For 14 crystals that contain germanium, the question is which one reaches a maximum zone-centre phonon frequency without LO shift of 798.94 cm⁻¹ within 10.00 cm⁻¹. One candidate after another is calculated with PBEsol, using GPAW 26.7.0.

Earlier calculations give the mean nearest-neighbour distance of each candidate, as listed below.

```
candidate          structure  mean nearest-neighbour distance (Å)
CaSiGe                   R3m                                2.670
Cs2GeCS                P-6m2                                2.682
Ru4SiGe3                  R3                                2.427
GePb2C                 P-4m2                                2.447
Ge3C                   P-6m2                                2.114
SrGeS3      cubic perovskite                                2.575
CaMgGe          half-Heusler                                2.911
Si7Ge8Sn               P-4m2                                2.424
Co2NiGe              Heusler                                2.427
Tl2CdGeTe4             I-42m                                2.859
BaAlGe                 P-6m2                                2.863
SiGe5                   P3m1                                2.431
KGeI2Br               P4/mmm                                3.036
Ni2AgGe              Heusler                                2.548
```

Among crystals that contain germanium, a larger mean nearest-neighbour distance has mostly gone with a lower maximum zone-centre phonon frequency without LO shift in earlier results. The choice of candidate follows this. The search starts with SrGeS3, whose maximum zone-centre phonon frequency without LO shift is found to be 286.42 cm⁻¹. A smaller mean nearest-neighbour distance is needed after this low result, and Ge3C, at 2.114 Å, is calculated next, giving 798.72 cm⁻¹. This crystal is therefore the one sought, and the search ends.